## Search for a target ionisation energy among films with (110) faces

Among 12 films with (110) faces, a crystal with an ionisation energy of 8.4 eV, within 0.1 eV, was sought by calculating the ionisation energy of one candidate after another with PBE0@PBE in GPAW 26.7.0. The atomic positions and cell shapes had been optimized beforehand with PBEsol.

The table below lists the candidates together with their band gap, taken from earlier calculations.

| candidate | crystal structure | film | band gap (eV) |
|---|---|---|---|
| MgWO4(110) | I4_1/amd | 7.1 Å | 6.280 |
| Ga5In2N7(110) | – | 11 Å, In at the surface | 1.916 |
| Si2Ge(110) | C2/m | 11.1 Å, H-capped | 2.435 |
| HfSiO4(110) | F-43m | 11.7 Å | 3.395 |
| CdF2(110) | fluorite | 9.5 Å | 5.774 |
| AlN(110) | – | 9 Å, Al at the surface | 2.982 |
| BaS(110) | rock salt | 9.1 Å | 3.846 |
| In2BN3(110) | – | 11 Å, B at the surface | 1.384 |
| Ta2O5(110) | Cmmm | 7.3 Å | 5.310 |
| K2PtCl6(110) | Fm-3m | 10.3 Å | 3.977 |
| GaN(110) | – | 11 Å, Ga at the surface | 3.479 |
| AlP(110) | zinc blende | 5.8 Å | 1.711 |

Earlier results for films with (110) faces show that those with a larger band gap mostly have a higher ionisation energy, and this trend guided the choice.

For AlN(110), the first crystal calculated, the ionisation energy is 5.9 eV. As the value is below the target, MgWO4(110) is chosen next for its larger band gap of 6.280 eV, and it gives 8.8 eV. From the last two results, a linear estimate points to a band gap of about 5.825 eV. Among the crystals not yet calculated, CdF2(110) lies nearest, at 5.774 eV, and gives 9.4 eV. The result for CdF2(110) moved away from the target, contrary to the rule of thumb, which shows that the band gap is not the only factor. As the value is above the target, K2PtCl6(110) is chosen next for its smaller band gap of 3.977 eV, and it gives 8.4 eV. Its result meets the target of 8.4 eV within the tolerance, which identifies it as the crystal sought.